Runs with PBE in GPAW are used to find a crystal with an effective electron mass of 0.89 mₑ, within 0.04 mₑ. There are 12 crystals of space group Imm2 to choose from, and they are calculated one at a time. For each candidate, the minimum direct gap is already known from previous calculations. The table collects these values.

| candidate | minimum direct gap (eV) |
|---|---|
| Si4GeSn | 0.33 |
| Si2SnC3 | 1.17 |
| SrHfAl2O6 | 4.03 |
| ZrTi2GeO8 | 1.49 |
| CaHfAl2O6 | 4.18 |
| BaHfAl2O6 | 3.85 |
| MgCd2Se2S | 1.20 |
| Zr2HfGeO8 | 2.11 |
| Sc2AlIn2N5 | 1.42 |
| B3PN2 | 0.71 |
| Zn4CdTe4S | 0.92 |
| BaSrHf2O6 | 3.90 |

Among crystals of space group Imm2, a larger minimum direct gap mostly goes with a larger effective electron mass. The search uses this to pick candidates.

The first run is for B3PN2. It gives 0.32 mₑ. Too low a value calls for a larger minimum direct gap. The next candidate is ZrTi2GeO8, at 1.49 eV. The result is 0.90 mₑ. This value is close enough to the target. No further crystal is checked.